Question: at which biaxial strain in the (10-10) plane does the mean nearest-neighbour distance of AlGaO3 (R32) reach 1.864 Å, within 0.002 Å? Calculations with MACE-MPA-0 in MACE answer it. The set of possible settings is fixed. It consists of -3.6, -2.4, -1.2 and 0 %.

A first calculation at 0 % yields 1.911 Å. Because stretching a crystal usually moves its atoms apart and the current value is too high, the next setting to try is −2.4 %. This yields 1.879 Å. A straight line through the last two runs reaches the target at about −3.5 %. The nearest available setting is −3.6 %. It gives 1.865 Å. The result is close enough to the target 1.864 Å. No further run is needed.

Below is every run from the text above, in the order of calculation.

```
strain (%),mean nearest-neighbour distance (Å)
0,1.911
-2.4,1.879
-3.6,1.865
```